## Which of the crystals of two elements comes closest to a target density

The question is which of 12 crystals of two elements has a density of 13.883 g/cm³, within 0.400 g/cm³. The density is calculated with rev-vdW-DF2 in VASP, one candidate at a time. The table lists the known mean atomic mass for each candidate.

| candidate | structure | mean atomic mass (u) |
|---|---|---|
| W3N | P6_322 | 141.38 |
| TaS2 | R3m | 81.69 |
| TaSe2 | Cmcm | 112.96 |
| NbW | CsCl type | 138.37 |
| CrS2 | I-42d | 38.71 |
| PtSn4 | Ccce | 133.98 |
| Fe7Ru | P-6m2 | 61.50 |
| CaO | rock salt | 28.04 |
| SiC | P6_3/mmc | 20.05 |
| MgSc | CsCl type | 34.63 |
| ReTe2 | Pa-3 | 147.14 |
| AlCu | NiAs type | 45.26 |

The choice is guided by a trend seen in earlier results for crystals of two elements: a higher mean atomic mass mostly goes with a higher density. First up is TaSe2, which gives 8.439 g/cm³. Since the result is below the target, I picked W3N, with a higher mean atomic mass of 141.38 u, and got 17.723 g/cm³. Based on a straight line through the previous two results, a mean atomic mass of about 129.63 u should do it. That makes PtSn4 (133.98 u) the best choice left, and it gives 9.198 g/cm³. To bring the value up, NbW is next, as its mean atomic mass is higher (138.37 u). The result is 13.729 g/cm³. This crystal matches 13.883 g/cm³ within tolerance, which ends the search.